We search 15 crystals of space group I4mm for one with a formation energy of -0.7078 eV/atom to within 0.1000 eV/atom, computing each candidate in turn with MACE-MPA-0 in MACE.

Earlier calculations give the mean nearest-neighbour distance of each candidate:

\begin{tabular}{lr}
\hline
candidate & mean nearest-neighbour distance (Å) \\
\hline
TaSiGe & 2.732 \\
Sr3HfGeO7 & 2.117 \\
BaFe2AsP & 2.453 \\
ScGaInSb3 & 2.875 \\
Ca3HfGeO7 & 2.054 \\
Lu2AlGa2N5 & 2.013 \\
CoNiCu & 2.475 \\
CrAlMo & 2.569 \\
RbLaTiO4 & 2.202 \\
CuGe4Te2Se3 & 2.650 \\
BaCaIrO4 & 2.160 \\
Ba3HfGeO7 & 2.197 \\
Sr4Pd8BiSbAs4P2 & 2.705 \\
TaNbMoC3 & 2.176 \\
Ge4SnTe2Se3 & 2.745 \\
\hline
\end{tabular}

Prior data on crystals of space group I4mm link a larger mean nearest-neighbour distance with a higher formation energy in most cases. This relation directs the search.

The first candidate is CoNiCu, with a formation energy of 0.0611 eV/atom. The result exceeds the target. We turn to RbLaTiO4, whose mean nearest-neighbour distance is smaller at 2.202 Å, and obtain -3.0121 eV/atom. Linear estimation gives a mean nearest-neighbour distance of about 2.407 Å for the target. Among the candidates left, BaFe2AsP lies nearest at 2.453 Å, and its result is -0.6713 eV/atom. With the target of -0.7078 eV/atom met, this crystal is the one sought, found after three runs.